At which pressure does PrO2 (fluorite) have a density of 7.783 g/cm³? A deviation of up to 0.020 g/cm³ is accepted. The search uses PBEsol calculations run in VASP 6.6.1. The set of accessible settings is limited to 0, 4, 8 and 12 GPa.

At 0 GPa, the first run gives 7.472 g/cm³. The current value is too low. It is known that pressure raises the density. The next setting is chosen on that basis. The run uses 4 GPa. It gives 7.627 g/cm³.

By a straight line through the last two points, the target lies near 8.0 GPa. 8 GPa is the nearest setting available. It yields 7.773 g/cm³. This lies within the tolerance. The search ends after three runs.